**A crystal with a set transverse speed of sound, sought among crystals of space group P-43m**

Among 9 crystals of space group P-43m, we seek one with a transverse speed of sound of 2.133 km/s (within 0.060 km/s). Candidates are calculated singly, with SevenNet-l3i5 in SevenNet 0.13.0, until one meets this. As a guide, the table below shows the mean atomic mass of each candidate, known beforehand.

| candidate | mean atomic mass (u) |
|---|---|
| Na3CaYSe4 | 57.09 |
| Mn8Ru4Si3Ge | 62.54 |
| In4As3P | 89.38 |
| Cd4Te3Se | 113.93 |
| Al5Ga3Au4 | 94.33 |
| GaIn3N4 | 58.78 |
| MnBe3Se4 | 49.73 |
| Y4NiPt3Sb4 | 123.88 |
| SiSn3C4 | 54.03 |

Since earlier results for crystals of space group P-43m show the transverse speed of sound mostly to be lower when the mean atomic mass is higher, the candidates are chosen with this in mind.

Starting with Mn8Ru4Si3Ge, we obtain a transverse speed of sound of 2.240 km/s.

That is too high, so the next candidate is a crystal with a higher mean atomic mass: In4As3P, whose mean atomic mass is 89.38 u. It gives 2.158 km/s.

The result fits the target, so this is the crystal in question. In all, two runs were made.